### Finding a match for a given bulk modulus in crystals of three elements

There are 12 crystals of three elements. We need one with a bulk modulus of 345 GPa within 10 GPa. Each candidate is run separately with PBEsol in the unnamed plane-wave code.

Volume per atom for each candidate, known from earlier calculations:

| candidate | structure | volume per atom (Å³) |
|---|---|---|
| La2Si2O7 | P2_1/m | 14.62 |
| InMoO4 | Cmmm | 12.00 |
| W4Si3Ge5 | Imm2 | 14.32 |
| Zr2AlSb3 | P-4m2 | 22.03 |
| TaNbS5 | P2/m | 23.87 |
| VW3N4 | P-6m2 | 9.66 |
| GaIn6P7 | R3m | 24.64 |
| LiBiO3 | R-3c | 11.95 |
| Zr3HfN4 | P4/mmm | 11.70 |
| Zn5Cd2S7 | R3m | 20.69 |
| NbCo6Mo | P4/mmm | 11.48 |
| TaNbN2 | Pmm2 | 10.65 |

In earlier results for crystals of three elements, volume per atom and bulk modulus mostly move in opposite directions. A larger volume per atom points to a lower bulk modulus. The next candidate is picked on that basis.

NbCo6Mo is calculated first and gives 254 GPa. Too low. Next is a crystal with a smaller volume per atom: VW3N4, at 9.66 Å³. It gives 390 GPa. The last two results, on a straight line, point to a volume per atom of about 10.26 Å³. TaNbN2 (10.65 Å³) is nearest and gives 350 GPa. This is the crystal that was looked for. The search ends after three runs.